The strain along [0001] under uniaxial stress is sought at which MgBe2N2 (P-3m1) has a minimum direct gap of 6.630 eV (tolerance 0.020 eV). Runs are done with G0W0@PBE in VASP. Structures used here come from an earlier relaxation with PBEsol. Calculations are restricted to the settings -1, -0.5, 0, +0.5 and +1 %.

Starting at 0 %, the result is 6.732 eV. Too high. With one point the trend is unknown, so +1 % is tried next, giving 6.520 eV.

The last two runs, joined by a straight line, point to roughly +0.48 %. Run at +0.5 %: 6.627 eV. The search ends at +0.5 %, where the value is 6.627 eV. Three runs were needed.